Finding the number of layers that gives WMoSe2S2 (Cm) a chosen ionisation energy

At which number of layers does the ionisation energy of WMoSe2S2 (Cm) come to 5.360 eV? The tolerance is 0.020 eV. To answer this, I ran r2SCAN+D3(BJ) calculations in the unnamed plane-wave code. The calculations can only be done at 1, 2, 3 and 5 layers.

The first calculation is at 5 layers. The result is 5.199 eV.

The first result, taken at the outermost setting, was under the target. The search can only move one way from there, so 3 layers followed, giving 5.256 eV.

The result is closer to the target, but not close enough. I continued in the same direction to 1 layer. There the result is 5.686 eV.

The runs at 1 layer and 3 layers enclose the target. The setting 2 layers lies between them. There the result is 5.366 eV.

This value is close enough to 5.360 eV. No further runs are needed.